The question is which share of Ti replaced by Zr gives TiSeS (single layer) a mean nearest-neighbour distance of 2.590 Å, to within 0.007 Å, and it is answered by PBEsol calculations in Quantum ESPRESSO 7.5. Calculations are available only at 0, 25, 50, 75 and 100 %, so the answer has to be chosen from among these settings.

The search opens with a run at 75 %, which gives 2.519 Å. This is too low, and with a single run it is not clear which way to go, so a second run is made at 25 %. It gives 2.462 Å. The direction was wrong. Going to the other side, to 100 %, yields 2.588 Å. That is close enough to the target, and the search is complete after three runs.